**Searching crystals of three elements for a given elastic constant C12**

I wanted to find, among 11 crystals of three elements, one with an elastic constant C12 of 65.47 GPa give or take 6.00 GPa. Each candidate was calculated in turn with r2SCAN in the unnamed plane-wave code.

I collected the volume per atom of the candidates from earlier calculations in this table:

| candidate | structure | volume per atom (Å³) |
|---|---|---|
| MgMnF6 | Fm-3m | 13.44 |
| AlGaO3 | R32 | 9.07 |
| LiZnAs | half-Heusler | 17.16 |
| ZrTaGe2 | R-3m | 19.06 |
| HfNbN | P4/nmm | 14.05 |
| W2SiB | P-6m2 | 12.99 |
| Ti3CdC | Pm-3m | 15.06 |
| ErYCu2 | Heusler | 20.35 |
| Pb3SeS2 | P-3m1 | 27.56 |
| ZrSnTe | P4/nmm | 24.55 |
| GeSnPb4 | P3m1 | 37.53 |

For crystals of three elements, earlier results show that those with a larger volume per atom mostly have a lower elastic constant C12, so I used that to guide the choice.

The first run, on W2SiB, gives 258.16 GPa. With the value too high, the next candidate is Pb3SeS2, with a larger volume per atom (27.56 Å³). It yields 29.68 GPa. A linear estimate from the last two results gives a volume per atom of roughly 25.28 Å³, so I went with ZrSnTe (24.55 Å³), the closest left, and got 66.35 GPa. This crystal is the one I was searching for.